The task is to find, among 16 crystals of three elements, a crystal whose density is 9.9 g/cm³ to within 0.3 g/cm³. I run WC calculations in Quantum ESPRESSO 7.5 for one candidate after another. The mean atomic mass of each candidate is already known and is listed below.

| candidate | structure | mean atomic mass (u) |
|---|---|---|
| MgNi2Sn | Heusler | 65.10 |
| AuPd2Sn | P4/mmm | 132.13 |
| VIrSi | half-Heusler | 90.42 |
| Sr4SeO3 | Pm-3m | 59.68 |
| MgScAg2 | Heusler | 71.25 |
| GaAlAs2 | P4/mmm | 61.64 |
| ZrTaC2 | P4/mmm | 74.05 |
| MgZnSe2 | P4/mmm | 61.91 |
| CsPbI3 | Pnma | 144.16 |
| NaSbS2 | P4/mmm | 52.22 |
| LaRh3B | Pm-3m | 91.69 |
| Ga2PN | Pmc2_1 | 46.11 |
| ScFe3B2 | P6/mmm | 39.02 |
| KAgBr2 | P4/mmm | 76.69 |
| ZrWC | P3m1 | 95.69 |
| TlHO2 | Pa-3 | 59.35 |

Earlier results on crystals of three elements link a higher mean atomic mass to a higher density in most cases, and I rely on that when picking candidates. The first candidate is ZrWC. Its density comes out as 11.2 g/cm³. The result lies above the target. Next I take VIrSi, with a lower mean atomic mass of 90.42 u, and obtain 9.7 g/cm³. This is the crystal I was looking for, so the search ends here.